### Matching a wanted formation energy within crystals that contain lead

Which of 16 crystals that contain lead has a formation energy of -2.50 eV/atom, within 0.10 eV/atom? The formation energy is calculated with PBEsol in Quantum ESPRESSO, one candidate at a time. The volume per atom of each candidate is known from earlier calculations. The values are listed below.

| candidate | structure | volume per atom (Å³) |
|---|---|---|
| CaNb2PbO6 | P4/mmm | 12.873 |
| BaZrHfPbO6 | Pmmm | 14.306 |
| MgPbSe2 | P3m1 | 31.537 |
| TiSnPb2O6 | R3m | 12.966 |
| ZrAl2PbO6 | P4/mmm | 10.153 |
| Zn2Pb | P6_3/mmc | 19.358 |
| Hf2TiSnPb4O12 | I4mm | 13.565 |
| ZnCu2PbSe4 | I-4 | 23.396 |
| Cs2Pb2IBr2Cl3 | Fmmm | 39.225 |
| CuPb2O3 | Immm | 14.782 |
| SnPb4Te3S2 | R-3m | 29.555 |
| ZnPbP2 | P-4m2 | 23.489 |
| ZnHg2PbTe4 | R3m | 35.344 |
| VPbSe3 | cubic perovskite | 22.809 |
| CaHfSnPbO6 | F-43m | 13.445 |
| Zr4AlPb | P-6m2 | 21.085 |

Among crystals that contain lead, earlier results link a larger volume per atom to a higher formation energy in most cases. This guides the search. We start with MgPbSe2. The calculated formation energy is -0.71 eV/atom. Too high. The next candidate should have a smaller volume per atom. CuPb2O3, at 14.782 Å³, gives -0.86 eV/atom. The value exceeds the target. A smaller volume per atom is called for. ZrAl2PbO6 has 10.153 Å³ and gives -2.60 eV/atom. This is the crystal that was sought.